This page records a search among 9 crystals of space group Pnnm that contain nitrogen for a lattice parameter a of 3.9210 Å (tolerance 0.0300 Å). Each candidate was calculated individually with r2SCAN as implemented in the unnamed code. For every candidate, the mean atomic mass is known beforehand and given below.

```
candidate  mean atomic mass (u)
Hf2CN                     95.75
VMoN2                     43.73
TiMoN2                    42.96
Ti2CN                     30.44
HfMoN2                    75.61
NbMoN2                    54.22
SiN                       21.05
CN                        13.01
Zr2CN                     52.12
```

Earlier results for crystals of space group Pnnm that contain nitrogen show that those with a higher mean atomic mass mostly have a larger lattice parameter a. This tendency guides the choice of the next candidate. The value obtained for Hf2CN, the starting candidate, is 5.4977 Å. The next candidate is CN, selected for its lower mean atomic mass of 13.01 u, since the previous value was too high. Its result is 3.9333 Å. This is the crystal that was looked for, and the search concludes after two runs.